**Locating a chosen minimum direct gap among crystals of space group C2**

Which of 11 crystals of space group C2 reaches a minimum direct gap of 3.72 eV, within 0.10 eV? We answer by computing candidates in turn with LDA in SIESTA. The geometries come from an earlier relaxation with r2SCAN.

The table below lists the known mean atomic mass of each candidate.

```
candidate	mean atomic mass (u)
Ga3AsP2O12	29.9
ZnIn4CdSe8	90.6
CdGe2SnO7	44.4
ScGa2In3N6	51.1
Cs2GePbO4	76.2
YScSi2O7	27.5
Li2TaNbO6	38.4
K2GePbO4	52.8
GaIn3Te2Se2	103.4
WSnO5	54.6
Rb2GePbO4	64.3
```

Among crystals of space group C2, those with a higher mean atomic mass mostly have a smaller minimum direct gap, according to earlier results. The search uses this trend.

The search begins with CdGe2SnO7. Its minimum direct gap is 1.88 eV. This falls short of the target. The next candidate has a lower mean atomic mass. We choose YScSi2O7, with 27.5 u, which yields 4.79 eV. Fitting a straight line to the last two results gives a mean atomic mass of about 33.7 u. Of the candidates left, Ga3AsP2O12 lies closest with 29.9 u. The calculation returns 3.78 eV. This crystal is therefore the one sought, and the search ends.